Calculations with PBEsol in GPAW are used to find the pressure at which the mean nearest-neighbour distance of TiVSi (R3m) equals 2.405 Å to within 0.003 Å. Only the settings 0, 3, 6 and 12 GPa were available for the runs.

With 0 GPa as the first setting, the result is 2.419 Å. It is known that pressure usually brings the atoms closer together. With the present value too high, the next run therefore uses 3 GPa, which yields 2.404 Å. The tolerance is satisfied at this point, which concludes the search.